This section looks for a density of 11.47 g/cm³, within 0.30 g/cm³, among 8 crystals of space group P6_3/mmc. We compute the density of each candidate separately, with SevenNet-l3i5 in SevenNet 0.13.0.

Each candidate is listed below with its known mean atomic mass.

| candidate | mean atomic mass (u) |
|---|---|
| TiCuN2 | 34.86 |
| Fe2W | 98.51 |
| Ba3CaNb2O9 | 52.12 |
| InAu2 | 169.59 |
| MoN | 54.98 |
| Ru3Mo | 99.79 |
| Ga2Cd4O7 | 53.93 |
| MnRuGe | 76.21 |

The choice follows a trend seen in earlier results for crystals of space group P6_3/mmc. Those with a higher mean atomic mass mostly have a higher density.

First comes InAu2. Its result is 14.31 g/cm³.

Since the result is too high, Ru3Mo comes next. Its mean atomic mass of 99.79 u is lower. The calculation gives 11.53 g/cm³.

This is the crystal that was sought.